# Adjusting the share of Cr replaced by Ti to set the lattice parameter a of Cr (bcc)

For Cr (bcc), we searched for the share of Cr replaced by Ti yielding a lattice parameter a of 2.865 Å within 0.004 Å, with each run calculated at the PBE level in VASP. Runs can be carried out only at 0, 3.12, 6.25 and 12.5 %, with no intermediate settings.

At 6.25 %, the initial run returns 2.856 Å.

With the value below the target and only one point available, we added a run at 0 %, which yields 2.836 Å.

The value moved away from the target. Going in the opposite direction, to 12.5 %, gives 2.878 Å.

Although the target of 2.865 Å falls between the results for 6.25 % and 12.5 %, which are neighbours among the available settings, neither lies within the tolerance. We therefore report 6.25 % as the closest setting, with 2.856 Å. A straight line through the two results crosses the target at about 8.8 %.

For completeness, every run discussed in this section is collected in the following table in chronological order.

| share replaced (%) | a (Å) |
|---|---|
| 6.25 | 2.856 |
| 0 | 2.836 |
| 12.5 | 2.878 |